We seek, among 14 crystals of four elements, a crystal whose effective hole mass is 0.37 mₑ, to within 0.06 mₑ. Candidates are calculated one after another with GLLB-SC in GPAW. The calculations start from structures relaxed with another method, r2SCAN.

The minimum direct gap of each candidate has been calculated before. The table that follows reports these results.

```
candidate	structure	minimum direct gap (eV)
Mg3Zn3TeS5	P3m1	1.224
Li2AsPS6	Cm	3.089
SrTiAl2O6	R32	3.510
Mg3Zn2Cd3S8	C2/m	2.035
HfTiGe2O8	C2/m	3.518
ZnCdSeS	Pm	1.896
YScInN3	I4mm	2.274
ZrHfSn2S8	C2/m	1.327
ZnPbSeS	Pmm2	2.174
MgSc4ZnO8	F-43m	6.549
TiNbSbO6	P-1	3.628
SrCaHf2O6	I-42m	7.315
Cd4Te2SeS	P-42m	1.200
ZnCdHgTe3	Cm	0.685
```

Earlier results for crystals of four elements show that those with a larger minimum direct gap mostly have a larger effective hole mass. This trend guides the choice of the next candidate.

The first candidate is Li2AsPS6. Its effective hole mass comes out as 1.32 mₑ.

Too high a result points to a crystal with a smaller minimum direct gap. The choice is ZnCdHgTe3, with 0.685 eV. It yields 0.11 mₑ.

By a linear estimate from the last two results, the target corresponds to a minimum direct gap near 1.202 eV. The closest remaining candidate is Cd4Te2SeS (1.200 eV), which yields 0.23 mₑ.

A straight line through the last two results puts the target at a minimum direct gap of about 1.801 eV. Among the remaining candidates, ZnCdSeS comes nearest with 1.896 eV, and it gives 0.34 mₑ.

With this result the target is met within the tolerance. This crystal is the answer, and the search took four runs.